A prescribed mean nearest-neighbour distance for LiRh (WC type) and the biaxial strain in the (0001) plane required to reach it

It is asked at which biaxial strain in the (0001) plane the mean nearest-neighbour distance of LiRh (WC type) reaches 2.572 Å, within 0.004 Å. The question is answered by calculations with PBEsol in VASP 6.6.1. The settings open to calculation are restricted to -3, -2, -1 and 0 %.

The search is begun at 0 %, where 2.625 Å is obtained.

Because the current result is too high and stretching a crystal usually moves its atoms apart, the search proceeds to −2 %. The value found there is 2.573 Å.

Since this falls within the tolerance, the search is complete, two runs having been made.